The question is simple to state: what strain along [0001] under uniaxial stress gives AlAgO2 (P6_3/mmc) a minimum direct gap of 2.273 eV, to within 0.030 eV? Calculations with PBEsol in VASP provide the answer. The settings at which I am able to carry out runs are 0, +1, +2 and +3 %.

A run at 0 % comes first, and it yields 2.637 eV. My first run used a setting at the end of the range, and its value came out too high. Only settings on one side remain, so I try +1 % next, which gives 2.465 eV. A linear estimate based on the last two runs gives about +2.1 %. Since +2 % is the nearest setting available, I run it and find 2.288 eV. That is close enough to the target of 2.273 eV, and I stop after three runs.